Our task is to find the share of P replaced by As that brings the volume per atom of MoP2 (C2/m) to 15.69 Å³, within 0.10 Å³. Each trial is a calculation with PBEsol, run in GPAW. Only a fixed set of settings can be run: 0, 25, 50, 75 and 100 %.

We start at 75 %. The result is 15.96 Å³. The result is too high, but one point alone does not show the direction. A second run at 100 % gives 16.59 Å³.

The last step went the wrong way. The next run is on the other side, at 50 %, and gives 15.46 Å³. The settings 50 % and 75 % are neighbours, and the target of 15.69 Å³ lies between their results. Neither result is within the tolerance, though. The closest is 50 %, with 15.46 Å³. A straight line between the two results reaches the target at about 61 %.